A target density among crystals of space group Imm2 that contain phosphorus

Among 14 crystals of space group Imm2 that contain phosphorus I want to find one with a density of 11.7 g/cm³, within 0.2 g/cm³. The density is computed with PET-OMat-S in UPET for one candidate after another. I already know the mean atomic mass of all candidates. Here it is:

| candidate | mean atomic mass (u) |
|---|---|
| Ga3SbP2 | 65 |
| Ga3In2As3P2 | 73 |
| GaIn4P5 | 68 |
| Al2GaIn2P5 | 51 |
| TiVP2 | 40 |
| Al2InAs2P | 58 |
| Ta2AsP | 117 |
| GaIn2As2P | 80 |
| AlIn4As4P | 82 |
| TaNbP2 | 84 |
| Al2GaP3 | 36 |
| Al3Ga2As3P2 | 51 |
| AlIn4P5 | 64 |
| AlGaInP3 | 51 |

Earlier results for crystals of space group Imm2 that contain phosphorus show that those with a higher mean atomic mass mostly have a higher density. I use this to guide my choice. For Al3Ga2As3P2, the first candidate, I find 3.7 g/cm³. Too low, then. I move to Ta2AsP, whose mean atomic mass is higher at 117 u, and get 11.6 g/cm³. The result for Ta2AsP is 11.6 g/cm³, which meets the target of 11.7 g/cm³ after two runs.